At which biaxial strain in the (0001) plane does the density of MoP (WC type) reach 7.655 g/cm³, within 0.020 g/cm³? Runs with PBEsol in VASP answer this. Only the settings -3, -2, -1 and 0 % are available for calculation, and no values in between can be run.

First, 0 %: the run gives 7.451 g/cm³. It is known that stretching a crystal usually lowers its density. Because the current value is too low, the next run used -1 % and obtained 7.553 g/cm³. By a straight line through the last two runs, the target lies at about -2.0 %. Taking the nearest setting, -2 %, the result is 7.654 g/cm³. That result is within the tolerance, and the search stops after three runs.